# Determination of the pressure that gave LuTi2BiO6 (P4/mmm) the wanted lattice parameter c

For LuTi2BiO6 (P4/mmm), the pressure was sought at which the lattice parameter c equalled 7.9487 Å to within 0.0070 Å. All runs used r2SCAN in the unnamed plane-wave code. The calculations could be set up at 0, 2, 4 and 6 GPa and at no other settings.

At 2 GPa, the initial run yielded 7.9268 Å. It was known that pressure usually shortens the lattice parameters. As the current value was too low, the search moved to 0 GPa, which gave 7.9611 Å. The search was closed with no setting inside the tolerance. Results for 0 GPa and 2 GPa, which were neighbours in the available set, lay on either side of 7.9487 Å. 0 GPa gave the closer value, 7.9611 Å. A straight-line fit between them reached the target at approximately 0.7 GPa.